## A target Fermi velocity among crystals of space group I4mm

We search 8 crystals of space group I4mm for a Fermi velocity of 7.692 ×10⁵ m/s, within 0.200 ×10⁵ m/s, running PBE in Quantum ESPRESSO 7.5 for one candidate at a time. For each candidate, the mean nearest-neighbour distance from earlier calculations is listed here.

```
candidate  mean nearest-neighbour distance (Å)
AlNiCu                                  2.4828
FeCoPt                                  2.5243
TaSiGe                                  2.7315
VWSi                                    2.6359
PdWSi                                   2.5656
FeCoPd                                  2.4922
SnP                                     2.6385
FeCoNi                                  2.4863
```

The choice is guided by earlier results for crystals of space group I4mm, where a larger mean nearest-neighbour distance mostly went along with a higher Fermi velocity. The first candidate is FeCoNi, with a Fermi velocity of 2.658 ×10⁵ m/s. That's too low, so next is a crystal with a larger mean nearest-neighbour distance: VWSi, at 2.6359 Å. It gives 3.647 ×10⁵ m/s. Because the result is too low, TaSiGe is calculated next. Its mean nearest-neighbour distance of 2.7315 Å is larger, and it yields 7.825 ×10⁵ m/s. That matches the target within the tolerance. This crystal is the one we were looking for.